Among 10 crystals of space group I2_12_12_1 that contain arsenic, one is sought whose effective hole mass equals 0.089 mₑ within 0.009 mₑ. The candidates are calculated one after the other with PBEsol in VASP.

For each candidate, the band gap has already been calculated. The values are as follows.

| candidate | band gap (eV) |
|---|---|
| ZnSiAsP | 1.0 |
| AsNO | 2.1 |
| MgSiAsP | 1.1 |
| ZnSiSbAs | 0.3 |
| GaInAsP | 0.4 |
| CaSiAsP | 0.9 |
| ZnSnAsP | 0.3 |
| MgSnAsP | 0.9 |
| BeGeAsP | 0.6 |
| MgGeAsP | 1.2 |

The choice is guided by earlier results for crystals of space group I2_12_12_1 that contain arsenic: where the band gap is larger, the effective hole mass is mostly larger as well.

Starting with BeGeAsP, the calculated effective hole mass is 0.203 mₑ. The result lies above the target. The next choice is therefore ZnSiSbAs, whose band gap of 0.3 eV is smaller. Its result is 0.089 mₑ. As this agrees with the target value of 0.089 mₑ within the tolerance, this crystal is the one sought.